I wanted to find the biaxial strain in the (001) plane at which the in-plane stress of SiTe2 (Ibam) reaches 0.19 GPa, within 0.04 GPa, using r2SCAN+D3(BJ) calculations in GPAW. My runs are restricted to a fixed set of settings, namely -1.5, -0.75, +0.75 and +1.5 %.

At -0.75 %, the first result was -0.22 GPa. The value so far is too low. Since more stretching needs more tensile stress, I moved to +1.5 %, which gave 0.35 GPa. The linear estimate from the two latest runs is +0.87 %. Taking the nearest setting, +0.75 %, I obtained 0.19 GPa. The result lies within the tolerance of the target, so no further runs are needed.